At which biaxial strain in the (001) plane does Ta2O5 (Cmmm) have a volume per atom of 14.271 Å³? A deviation of up to 0.030 Å³ is accepted. The search uses PET-OMat-S+D3(BJ) calculations run in UPET 0.3.1. No runs can be made at settings other than -1, -0.5, 0, +0.5 and +1 %.

The first setting is +0.5 %. It yields 14.134 Å³.

The last result was too low. It follows from physics that stretching a crystal usually gives it more volume. The search accordingly proceeds to +1 %. The run gives 14.268 Å³.

This matches the target of 14.271 Å³ closely enough. The search ends.